The task is to find the share of Hg replaced by Cd at which HgTe (zinc blende) has a lattice parameter a of 6.5753 Å, within 0.0020 Å. The calculations use PET-MAD-S 1.6 in UPET 0.3.1. Results can be obtained at 0, 25, 50, 75 and 100 % only.

A first calculation at 0 % yields 6.5790 Å. The first run used a setting at one end of the range. Its value was too high. Only settings on one side remain. The next run uses 50 %. It gives 6.5649 Å. The target lies somewhere between the runs at 0 % and 50 %. Next comes a run at 25 %, which gives 6.5712 Å. The search ends without a match. Between the neighbouring settings 0 % and 25 %, the results bracket 6.5753 Å. Neither is close enough. The best is 0 %, with 6.5790 Å. A straight line puts the target at about 12 %.

The runs, in the order in which they were made, are as follows.

| share replaced (%) | a (Å) |
|---|---|
| 0 | 6.5790 |
| 50 | 6.5649 |
| 25 | 6.5712 |